## Setting the minimum direct gap of Ba2SrO3 (P-3m1) by pressure

The goal is the pressure at which Ba2SrO3 (P-3m1) has a minimum direct gap of 2.224 eV, to within 0.008 eV. Each run uses PBEsol in SIESTA. Runs are possible only at 0, 1, 2, 3 and 4 GPa.

A first calculation at 2 GPa gives 2.185 eV. This is too low. With a single run the direction is unknown, so we test 4 GPa and get 2.103 eV. Assuming a straight line through the last two runs, the target falls at about 1.0 GPa. The nearest setting, 1 GPa, gives 2.227 eV. At 1 GPa we have 2.227 eV, close enough to 2.224 eV. The search ends after three runs.

The runs, in the order they were carried out, are collected here.

| pressure (GPa) | minimum direct gap (eV) |
|---|---|
| 2 | 2.185 |
| 4 | 2.103 |
| 1 | 2.227 |